Using LAMMPS with rigid-ion Morse, we looked for the biaxial strain in the (001) plane at which Si2GeSnO8 (Imm2) attains a volume per atom of 9.31 Å³, accepting results within 0.02 Å³. Runs are available at -2, -1, 0, +1 and +2 % and at no other settings.

Beginning at +1 %, we find 9.67 Å³. The value so far is too high. Since stretching a crystal usually gives it more volume, the next run moved to 0 %, which gave 9.54 Å³.

The linear estimate based on the last two runs is about −1.8 %. Running at −2 %, the nearest setting on offer, gives 9.32 Å³. This is close enough to 9.31 Å³ to satisfy the tolerance, and the search stops at this point.